**Finding a match for a specified elastic constant C33 among crystals that contain gold**

To find a crystal among 9 crystals that contain gold whose elastic constant C33 equals 96 GPa within 5 GPa, we calculated the elastic constant C33 candidate by candidate using WC in SIESTA. For each candidate, the volume per atom obtained in earlier calculations is given in the table below.

| candidate | volume per atom (Å³) |
|---|---|
| BaAu2O2 (I4_1/amd) | 18.649 |
| Y2AuO4 (I4/mmm) | 13.412 |
| AuSn (NiAs type) | 23.015 |
| BaAu2Se2 (I4/mmm) | 24.051 |
| Zn3Au (P-6m2) | 14.791 |
| CuAuI2 (P3m1) | 30.442 |
| NaAuCl2 (P4/mmm) | 20.819 |
| Cs2AuBiBr6 (P4/mmm) | 36.286 |
| InAu (NiAs type) | 22.221 |

The choice of candidates was guided by earlier results for crystals that contain gold, in which a larger volume per atom mostly goes together with a lower elastic constant C33. For the first candidate, CuAuI2, we obtain an elastic constant C33 of 67 GPa. The value falls short of the target, and we therefore selected BaAu2Se2, whose volume per atom of 24.051 Å³ is smaller. Its calculation gives 96 GPa. This crystal is therefore the one sought, and the search ended after two runs.